## Selecting from crystals of space group P3m1 that contain nitrogen by mean nearest-neighbour distance

Using PET-OMAD-S in UPET 0.3.1, we calculate the mean nearest-neighbour distance of 12 crystals of space group P3m1 that contain nitrogen one at a time until one comes to 2.1928 Å, within 0.0100 Å. The table below gives the known mean atomic mass of each candidate.

| candidate | mean atomic mass (u) |
|---|---|
| In3PN2 | 67.24 |
| ScAl2Ga3N6 | 32.68 |
| Ga3In3As2N4 | 63.29 |
| LuInN2 | 79.45 |
| Ga3PN2 | 44.69 |
| Al2GaN3 | 27.62 |
| AlGa7N8 | 39.19 |
| AlGa3PN3 | 38.64 |
| TiNbCN | 41.70 |
| YAlN2 | 35.98 |
| Al3PN2 | 23.32 |
| ZrTa3Nb4N8 | 69.86 |

Among crystals of space group P3m1 that contain nitrogen, a higher mean atomic mass has mostly gone together with a larger mean nearest-neighbour distance in earlier results, and we use this to choose. Our first choice is Ga3PN2. Its mean nearest-neighbour distance is 2.0298 Å. Since this falls short, we choose a candidate with a higher mean atomic mass, namely ZrTa3Nb4N8 (69.86 u). Its result is 2.1882 Å. So this crystal is the answer, matching 2.1928 Å closely enough.